### The strain along [0001] under uniaxial stress that brings SiC (P3m1) to a chosen band gap

At what strain along [0001] under uniaxial stress does the band gap of SiC (P3m1) reach 2.128 eV, within 0.010 eV? Calculations with optB88-vdW in VASP answer the question. These calculations start from structures relaxed with PBEsol. Runs were possible at a fixed set of values, namely -3.6, -2.4, -1.2 and 0 %.

We start at 0 %. The result is 2.166 eV. The first result, from an end of the range, was too high. All remaining settings lie on one side of it. The next choice is −1.2 %. That run returns 2.122 eV. That counts as a match for 2.128 eV. The search stops after two runs. Interpolating between the calculated points gives about −1.04 % for exactly 2.128 eV.